For GaInSb2 (R3m), the share of Sb replaced by As is sought that gives a mean nearest-neighbour distance of 2.70 Å, with a tolerance of 0.01 Å. All runs use PET-MAD-S 1.6 in UPET. Only the settings 0, 16.7, 66.7, 83.3 and 100 % are available for the calculations.

The first run is made at 66.7 % and gives 2.55 Å. With the result below the target and only one point available, a probe at 16.7 % follows and yields 2.62 Å.

Not far enough yet. The next setting, 0 %, lies further in the same direction and returns 2.70 Å. The value is within the tolerance, which ends the search after three runs.